Using PBEsol in GPAW, the biaxial strain in the (100) plane was adjusted from run to run to bring the density of AuSi2N3 (Cmc2_1) to 7.42 g/cm³, within 0.02 g/cm³. The available settings are limited to -1.2, 0, +1.2 and +2.4 %.

Run 1 is at 0 % and gives 7.31 g/cm³.

The current value is too low, and stretching a crystal usually lowers its density. The search therefore continued with -1.2 %, which produced 7.43 g/cm³.

That lies close enough to 7.42 g/cm³, and the search stops after two runs.